**Volume per atom among crystals that contain tellurium**

Problem: which of 14 crystals that contain tellurium has a volume per atom of 28.06 Å³, to within 0.90 Å³? We calculate the volume per atom with LDA in VASP 6.6.1, one candidate at a time. The table lists the mean atomic mass of the candidates, which is known in advance.

```
candidate         structure  mean atomic mass (u)
Be6TeSe5                 Cm                 48.04
Ca2Mg4Te3S3            C2/m                 54.70
Cd3Sn2TeSe4            I4mm                101.81
Sb4Te3S3               C2/m                 96.60
Zn4TeSe3                 Cm                 78.25
Cs2Te          antifluorite                131.14
GaIn2Te4               P3m1                115.68
Mg6SiTe2C             Fm-3m                 44.11
ZnCd3TeSe3              R3m                 95.89
MgCdTe2                P3m1                 97.98
Mg2Zn3Te4Se            Imm2                 83.41
K5TeCl3               P-62m                 47.72
Bi2Te                 P-3m1                181.85
Bi4Sb4Te10SeS            P1                135.50
```

Among crystals that contain tellurium, a higher mean atomic mass has so far mostly gone with a larger volume per atom. This guides the choice of the next candidate.

Starting with Mg6SiTe2C, we find a volume per atom of 20.45 Å³. The result is below target, so Zn4TeSe3, with a higher mean atomic mass of 78.25 u, is next. It gives 23.02 Å³. A linear estimate from the last two points suggests a mean atomic mass near 145.20 u. The closest remaining candidate is Bi4Sb4Te10SeS, at 135.50 u, which gives 30.92 Å³. Drawing a straight line through the last two results, we expect the target at a mean atomic mass of roughly 114.77 u. We take GaIn2Te4 (115.68 u) and obtain 32.02 Å³. Here the trend breaks down: GaIn2Te4 ends up further from the target. We keep in mind that the mean atomic mass is only a rough guide and continue. The next candidate, MgCdTe2, has a lower mean atomic mass of 97.98 u, chosen because the last result was too high. Its result is 32.82 Å³. Against the expected trend, MgCdTe2 takes us further from the target. The mean atomic mass alone does not decide the outcome, and we go on. Since the value exceeds the target, ZnCd3TeSe3 was taken next because of its lower mean atomic mass of 95.89 u. The result is 27.18 Å³. This crystal matches the target of 28.06 Å³, and the search ends after six runs.